We determine the biaxial strain in the (0001) plane for which the density of SiGe2Sn (P3m1) comes to 4.95 g/cm³, within 0.01 g/cm³, by a sequence of calculations with LDA in VASP. At settings other than -1.6, -0.8, 0, +0.8 and +1.6 %, no runs could be done.

A first run is made at -0.8 %. It gives 5.01 g/cm³. The current result is too high, and stretching a crystal usually lowers its density. This fixes the side on which the next setting is chosen. At +0.8 % the calculation gives 4.88 g/cm³.

A straight line fitted through the two latest points meets the target near -0.06 %. The closest setting available, 0 %, yields 4.95 g/cm³. The result therefore agrees with the target of 4.95 g/cm³ within the tolerance, and no further run is needed.